The question addressed is at which biaxial strain in the (0001) plane the mean nearest-neighbour distance of LaYO3 (P3m1) reaches 2.341 Å, within 0.001 Å. This is answered by PBE calculations in SIESTA 5.4.2. The choice of setting is confined to -1.2, 0, +1.2 and +2.4 %, as runs cannot be performed anywhere else.

A first run was made at 0 %, giving 2.335 Å. Because stretching a crystal usually moves its atoms apart, a value that is too low indicates on which side the next setting should lie. The run is therefore made with +1.2 %. It gives 2.337 Å. The direction of the last step was correct, but it did not go far enough. At +2.4 %, further on, 2.341 Å was obtained. As the target is reached within the tolerance, the search is stopped. Three runs were made in all.